### Matching a target density of states near the Fermi level within a set of crystals that contain germanium

12 crystals that contain germanium are candidates. Goal: density of states near the Fermi level 0.345 states/eV per atom within 0.040 states/eV per atom. The density of states near the Fermi level of each is computed in turn with LDA in GPAW with local orbitals. The crystal structures were relaxed beforehand with r2SCAN.

The mean atomic mass of each candidate is already known:

\begin{tabular}{lr}
\hline
candidate & mean atomic mass (u) \\
\hline
TaGe2 (P6\_222) & 109 \\
GePbP2 (I-42d) & 85 \\
LiCo2Ge (Heusler) & 49 \\
Pd2Pt2Si3Ge (Pm) & 95 \\
TiTaSiGe (Pmm2) & 82 \\
Mn3Ge (Cu3Au type) & 59 \\
CdCo2Ge (Heusler) & 76 \\
GeSn (I-4m2) & 96 \\
CdGe2SnP4 (I-4) & 63 \\
CdCuGe2P4 (I-4) & 56 \\
Co2Ge (P6\_3/mmc) & 63 \\
GeSn (wurtzite) & 96 \\
\hline
\end{tabular}

For crystals that contain germanium, earlier results indicate that densities of states near the Fermi level mostly fall as mean atomic masses rise. Candidates are chosen accordingly. The first candidate is CdCuGe2P4, with a density of states near the Fermi level of 0.476 states/eV per atom. Above target. CdGe2SnP4, whose mean atomic mass is higher at 63 u, gives 0.328 states/eV per atom. This crystal satisfies the search for 0.345 states/eV per atom. Total: two runs.